Calculations with MACE-MPA-0 in MACE were made, one candidate at a time, to find which of 12 crystals of three elements had a longitudinal speed of sound of 6.9 km/s within 0.1 km/s.

The candidates, with their mean nearest-neighbour distance from earlier calculations, were as follows.

| candidate | mean nearest-neighbour distance (Å) |
|---|---|
| Mn2Ni3Rh3 (P-4m2) | 2.60 |
| NaBiTe2 (Fdd2) | 3.04 |
| Co2AgW (P4/mmm) | 2.61 |
| NiIrSi2 (Pmn2_1) | 2.36 |
| Pd4SiGe3 (Pm) | 2.50 |
| Al2In3As5 (Imm2) | 2.54 |
| Mo6SiAs (Pm-3) | 2.53 |
| In4Co7Au (P2/m) | 2.58 |
| HfTa2C3 (I4/mmm) | 2.23 |
| Al5As4P (R3m) | 2.45 |
| Ga3InN4 (Cm) | 1.98 |
| CsAlSe2 (Fd-3m) | 2.88 |

Previous results for crystals of three elements indicated that the longitudinal speed of sound mostly fell as the mean nearest-neighbour distance rose, those with a larger mean nearest-neighbour distance having a lower longitudinal speed of sound. The search followed this.

The calculation for NaBiTe2, taken first, gave 2.4 km/s.

The value was below the target. A smaller mean nearest-neighbour distance was needed, and HfTa2C3, at 2.23 Å, gave 6.9 km/s.

The target was met by HfTa2C3, at 6.9 km/s, after two runs.